### Search for the biaxial strain in the (001) plane that gives TlPt5Si (P4/mmm) the wanted volume per atom

Calculations with PBEsol (VASP) were used to establish which biaxial strain in the (001) plane brings the volume per atom of TlPt5Si (P4/mmm) to 16.004 Å³, with a tolerance of 0.020 Å³. Only the settings 0, +0.75, +1.5 and +2.25 % were accessible in the calculations.

The first run, at +1.5 %, gives 16.214 Å³. The value obtained so far is too high. Since stretching a crystal usually gives it more volume, the next run uses 0 %, which gives 15.996 Å³. That is close enough to 16.004 Å³, and the search concludes after two runs. By interpolation, the setting that gives exactly 16.004 Å³ is close to +0.055 %.